**Screening crystals of space group R-3m for a set value of minimum optical phonon frequency**

Candidates from a set of 13 crystals of space group R-3m are calculated in turn, with PBE+D3(BJ) in VASP 6.6.1, until one has a minimum optical phonon frequency within 5.0 cm⁻¹ of 134.4 cm⁻¹. For each candidate, the volume per atom is already available from previous calculations.

\begin{tabular}{lr}
\hline
candidate & volume per atom (Å³) \\
\hline
Ca2N & 22.998 \\
MgCl2 & 22.047 \\
As & 20.993 \\
MgAl2Se2S2 & 22.074 \\
Sb2S3 & 23.605 \\
CdI2 & 35.420 \\
Sb2Se3 & 26.225 \\
HfIN & 20.229 \\
NiCl2 & 19.544 \\
As2Te2Se & 25.493 \\
CdBr2 & 29.048 \\
CdCl2 & 25.012 \\
Zn2N & 12.122 \\
\hline
\end{tabular}

Previous results for crystals of space group R-3m relate the two properties. Those with a larger volume per atom mostly have a lower minimum optical phonon frequency, and this directs the choice.

Sb2S3 is calculated first and gives a minimum optical phonon frequency of 56.1 cm⁻¹.

A value below the target calls for a smaller volume per atom. The choice is Zn2N, whose volume per atom is 12.122 Å³, and its result is 136.2 cm⁻¹.

The target was 134.4 cm⁻¹. This crystal meets it within the tolerance, so the search stops here.